Sn4Se7S (C2): vary share of Sn replaced by Si until the lattice parameter b is 5.8825 Å (tolerance 0.0100 Å). Calculated with r2SCAN using the unnamed code. Runs are available only at 0, 25, 50, 75 and 100 %.

The first calculation, at 50 %, gives 6.0328 Å. Above target, direction unknown from one point. Second run at 100 % gives 5.8795 Å. That meets the tolerance. No further runs needed. Interpolation between the bracketing runs gives about 99.0 % for 5.8825 Å.